### Matching a required maximum zone-centre phonon frequency without LO shift across crystals that contain gallium

The aim was to find, among 10 crystals that contain gallium, a crystal whose maximum zone-centre phonon frequency without LO shift equals 304.0 cm⁻¹ to within 20.0 cm⁻¹. Each candidate was calculated in turn using SevenNet-0 in SevenNet 0.13.0.

The candidates and their known mean atomic masses are listed in the table below.

| candidate | mean atomic mass (u) |
|---|---|
| GaBiO3 (I4/mcm) | 65.3 |
| LaGaHg (P-6m2) | 136.4 |
| ScGaIn4N6 (P3m1) | 54.8 |
| GaIn2SbAs2 (Imm2) | 95.2 |
| GaFe3 (Fm-3m) | 59.3 |
| AlGa2SbP2 (P3m1) | 58.4 |
| AlGa5As6 (Cm) | 68.8 |
| YAlGa6N8 (C2/m) | 40.4 |
| Ti4Ga2CN (P-3m1) | 44.6 |
| LuAlGa2O6 (R3) | 43.7 |

In previous work on crystals that contain gallium, crystals with a higher mean atomic mass were found for the most part to have a lower maximum zone-centre phonon frequency without LO shift. This observation informed the order in which candidates were examined.

For the first candidate, LaGaHg, the calculation gave 136.8 cm⁻¹.

The result lies below the target. The next candidate, GaIn2SbAs2, has a lower mean atomic mass (95.2 u) and gave 197.4 cm⁻¹.

To raise the value, a candidate with a lower mean atomic mass was selected. AlGa5As6, with 68.8 u, gave 304.9 cm⁻¹.

This crystal thus satisfies the target of 304.0 cm⁻¹ and concludes the search.